Finding a crystal with a chosen mean nearest-neighbour distance among crystals of space group P6_3mc

Among 11 crystals of space group P6_3mc, I want one whose mean nearest-neighbour distance is 2.59 Å, within 0.01 Å. I run rVV10 in VASP 6.6.1, one candidate after another. Each candidate with its known mean atomic mass:

| candidate | mean atomic mass (u) |
|---|---|
| InSe | 96.9 |
| MoTeSe | 100.8 |
| PtS2 | 86.4 |
| ZrTeSe | 99.3 |
| AlSe | 53.0 |
| WSe2 | 113.9 |
| VS2 | 38.4 |
| ZrS2 | 51.8 |
| GaSe | 74.3 |
| WTeSe | 130.1 |
| SnS2 | 60.9 |

For crystals of space group P6_3mc, I know from earlier results that the mean nearest-neighbour distance is mostly larger when the mean atomic mass is higher. I pick candidates accordingly.

Starting with WTeSe: 2.65 Å. That is above the target. Next is WSe2, with a lower mean atomic mass of 113.9 u. Result: 2.58 Å. This crystal fits, which ends the search.